To find the pressure at which the elastic constant C13 of PtS (P4_2/mmc) comes to 194.46 GPa within 3.00 GPa, we ran PET-OMAD-S calculations in UPET. Only the settings 0, 2.5, 5, 7.5 and 10 GPa were available for the runs.

A first run was made at 0 GPa and gave 129.30 GPa.
After the first run at the end of the range gave too low a value, the only settings left were on one side of it. We ran 5 GPa next. The result was 165.37 GPa.
Drawing a straight line through the last two results put the target near 9.0 GPa. The closest setting we could use was 10 GPa. It gave 195.53 GPa.
This was within the tolerance, so the search ended after three runs.